**Which of the crystals that contain chromium has the wanted shear modulus**

From 14 crystals that contain chromium, find one with a shear modulus of 125.1 GPa, to within 7.0 GPa. Candidates are calculated singly with MACE-MPA-0 in MACE 0.3.16. From earlier calculations, the candidates have the volumes per atom shown in the table.

```
candidate         volume per atom (Å³)
TaCrAlC (P6_3mc)                12.966
CrPbO4 (Cmmm)                   12.207
Ti2Cr6CN3 (C2)                  10.220
LaCrSi (P4/nmm)                 21.039
CrCoCuPb (F-43m)                15.269
CrFeP2 (P-3m1)                  11.901
CrCoTeSe (P3m1)                 18.265
CrMo2N3 (R-3)                    9.451
CrW2MoC4 (Pmm2)                  9.900
Ti2CrN3 (C2/c)                   9.100
TaCrN2 (Imm2)                    9.735
VCrAs2 (P-3m1)                  15.853
ScCrB4 (Pmmm)                    8.648
CrBiO3 (R32)                    13.433
```

Guide for the choice: in earlier results for crystals that contain chromium, the shear modulus is mostly lower where the volume per atom is larger.

1. First comes CrFeP2. Its shear modulus is 60.7 GPa.
2. The result lies below the target, so ScCrB4, whose volume per atom is smaller at 8.648 Å³, is tried. It gives 208.6 GPa.
3. Next comes Ti2Cr6CN3, whose volume per atom of 10.220 Å³ is nearest to 10.485 Å³, where a straight line through the last two results reaches the target. It gives 73.3 GPa.
4. By a linear estimate from the last two results, the target lies at a volume per atom near 9.618 Å³. Closest among the rest is TaCrN2, at 9.735 Å³, which gives 128.7 GPa.

Since this result meets the target within the tolerance, this crystal is the answer.